This search targets an in-plane stress of −1.215 GPa, within 0.200 GPa, for SiO2 (C2). The variable is the biaxial strain in the (001) plane, and PBE calculations in VASP 6.6.1 supply each value. We restrict the runs to -1.5, -0.75, +0.75 and +1.5 %, and no intermediate settings are computed.

Starting at +0.75 %, we find 0.902 GPa.

The value so far is too high. Since more stretching needs more tensile stress, the search moves to −0.75 %, which gives −0.858 GPa.

A further step in the same direction, to −1.5 %, follows and gives −1.721 GPa.

Between the adjacent settings −1.5 % and −0.75 %, the result passes through −1.215 GPa, but neither setting comes within the tolerance. Of the two, −0.75 % lies closer, giving −0.858 GPa. Interpolating linearly, the target corresponds to roughly −1.06 %.